Question: for which pressure is the lattice parameter a of Hf2SN2 (P-3m1) equal to 3.525 Å, within 0.003 Å? I settle it with calculations at the PET-OMAD-S level in UPET. The settings available to me are 0, 3, 6, 9 and 12 GPa, and nothing in between.

The first run, at 0 GPa, gives 3.556 Å. The result is too high. I know that pressure usually shortens the lattice parameters, so the next setting is 3 GPa. It gives 3.539 Å. The straight line through the last two runs crosses the target at about 5.5 GPa. I therefore calculate at 6 GPa, the nearest setting, which yields 3.523 Å. I am now within the tolerance of the target and stop after three runs.

The following table gathers the runs in sequence, from the first to the last.

```
pressure (GPa)  a (Å)
0               3.556
3               3.539
6               3.523
```